Goal: find among 11 crystals that contain potassium one with a minimum direct gap of 2.514 eV within 0.100 eV. Candidates are calculated one after another using rSCAN in GPAW. The crystal structures were relaxed beforehand with r2SCAN.

Candidates and their known mean atomic mass:

| candidate | structure | mean atomic mass (u) |
|---|---|---|
| K2CdCl4 | I4/mmm | 47 |
| RbKTe3 | Cmc2_1 | 101 |
| KZnP | P6_3/mmc | 45 |
| KBrO3 | R3m | 33 |
| KSnP | P6_3mc | 63 |
| K3SbCl6 | Fm-3m | 45 |
| KSnAs | P6_3mc | 78 |
| K2Te | antifluorite | 69 |
| KBaTiNbO6 | F-43m | 41 |
| K3ScCl6 | Fm-3m | 37 |
| KBaHfNbO6 | F-43m | 54 |

For crystals that contain potassium, earlier results link mean atomic mass and minimum direct gap. A higher mean atomic mass mostly means a smaller minimum direct gap. The next candidate is chosen on that basis. Starting candidate: RbKTe3, with 0.864 eV. That is too low. Next comes a crystal with a lower mean atomic mass: K2Te, at 69 u. It gives 2.537 eV. The target was 2.514 eV. This crystal meets it. No further candidates are needed.